Task: among 11 crystals of space group Cm that contain sulfur, find one with a band gap of 1.57 eV, within 0.08 eV. Method: HSE06. Program: VASP. One candidate per run. Each candidate's mean atomic mass is already available:

\begin{tabular}{lr}
\hline
candidate & mean atomic mass (u) \\
\hline
Li2HgSiTe3S & 82.2 \\
ZnIn2Se3S & 80.6 \\
Cd4Te2SeS & 102.0 \\
Mg4TeS3 & 40.1 \\
Cu2HgSnSeS3 & 77.7 \\
Na2TiZnSe3S & 53.5 \\
Cu2HgSnSe3S & 89.4 \\
Mg5TeSe3S & 51.8 \\
ZnIn2SeS3 & 67.2 \\
Ga4Te2SeS3 & 70.9 \\
Zr2Hf2SeS7 & 70.2 \\
\hline
\end{tabular}

Earlier results for crystals of space group Cm that contain sulfur show a trend. Those with a higher mean atomic mass mostly have a smaller band gap. This guides the choice of candidates.

Run 1 is for Cd4Te2SeS. It gives 1.31 eV. The result is too low. Next is a crystal with a lower mean atomic mass: Cu2HgSnSe3S, with 89.4 u. It gives 0.52 eV. This step went away from the target, although the rule of thumb said otherwise. So the mean atomic mass does not explain everything. Cu2HgSnSe3S is set aside, and the search continues. Since the value falls short of the target, the next candidate is Zr2Hf2SeS7, whose mean atomic mass is lower at 70.2 u. Its result is 1.13 eV. A straight line through the last two results puts the target at a mean atomic mass of about 56.4 u. Closest among those left is Na2TiZnSe3S (53.5 u), which gives 1.61 eV. It meets the target of 1.57 eV within the tolerance. The search stops after four runs.